Biaxial strain in the (010) plane as a control on the minimum direct gap of Si3GeO8 (Cmmm)

Calculations with HSE06@PBE in GPAW are used to determine the biaxial strain in the (010) plane at which Si3GeO8 (Cmmm) has a minimum direct gap of 6.24 eV, to within 0.07 eV. The crystal structures entering these calculations had been relaxed with PBE in a prior step. Calculations are available only at the following settings: -3, -1.5, 0, +1.5 and +3 %.

The first run, at 0 %, gives 5.57 eV. As the result is too low and the direction of change is not yet known, a second calculation at +3 % follows, giving 4.81 eV. Fitting a straight line to the last two results gives an estimate of about -2.6 %. The nearest available choice is -3 %, where the calculation returns 6.28 eV. This meets the target of 6.24 eV within the tolerance, which concludes the search after three runs.